**Which of the crystals of four elements has the wanted minimum direct gap**

The question was which of these 10 crystals of four elements has a minimum direct gap of 6.61 eV, give or take 0.30 eV. I ran the candidates one by one with GLLB-SC in GPAW 26.7.0. Before these runs, the structures were relaxed with a different method, PBEsol.

For guidance I used the mean atomic mass, which is known for all of them:

```
candidate    structure  mean atomic mass (u)
Ba2MgWO6         Fm-3m                  57.9
CdPb3Te3Se        Amm2                 149.5
Mg2Zn4Te3S3       P3m1                  65.8
Sc8AlInN10        P4/m                  32.1
Cd2HgSeS2         P3m1                  94.8
LiZnPO4            I-4                  23.9
MgCdHF3           Cmcm                  32.5
GaIn3As2P2          Cm                  78.2
Mg2Zn3PbTe6       P3m1                 101.5
Sr2ZrSnO6         P4/m                  48.1
```

For crystals of four elements, earlier results show a clear trend. A higher mean atomic mass usually means a smaller minimum direct gap. So I picked candidates with that in mind.

The first run was for MgCdHF3. It gave a minimum direct gap of 7.43 eV. The result was above the target. So I went to a higher mean atomic mass and chose Ba2MgWO6 (57.9 u). That gave 5.11 eV. A straight line through the last two results puts the target at a mean atomic mass of about 41.5 u. Of those left, Sr2ZrSnO6 comes nearest, at 48.1 u. It gave 6.45 eV. This one fits, so I stopped here.